# The refractive index of crystals of space group I-4m2 and selection of a candidate with the target value

A crystal with a refractive index of 2.054, within 0.010, was searched for among 11 crystals of space group I-4m2. To this end, the refractive index was computed with VASP, using PBEsol, for one candidate at a time.

Values of the minimum direct gap are available from earlier calculations for all candidates and are collected in the following table.

```
candidate,minimum direct gap (eV)
Hf2SiSnO8,3.5
HfSiGeSnO8,2.9
Hf2TiSiO8,3.8
KLiZnS2,2.5
MgZn2SeS2,1.9
CsGaF4,5.7
CaZn2O3,1.5
MgZn2Se3,1.6
TiSi2SnO8,3.0
ZrHfSiGeO8,4.8
AlGa2N3,2.4
```

Candidates were selected with the help of earlier results for crystals of space group I-4m2, which show that a larger minimum direct gap mostly coincides with a lower refractive index.

Initially, CaZn2O3 was calculated, and its refractive index was found to be 2.081.

Since the value exceeded the target, MgZn2Se3, with a larger minimum direct gap of 1.6 eV, was calculated next, yielding 2.525.

The result for MgZn2Se3 moved away from the target, contrary to the rule of thumb, which indicates that the minimum direct gap is not the only factor. The search was nevertheless continued. A crystal with a larger minimum direct gap was required, since the result was too high. For Hf2TiSiO8, with 3.8 eV, the calculation yielded 2.123.

The result lay above the target. Accordingly, a candidate with a larger minimum direct gap was selected, namely ZrHfSiGeO8 (4.8 eV), which gave 2.057.

Since this result lies within the tolerance, the search was concluded with this crystal.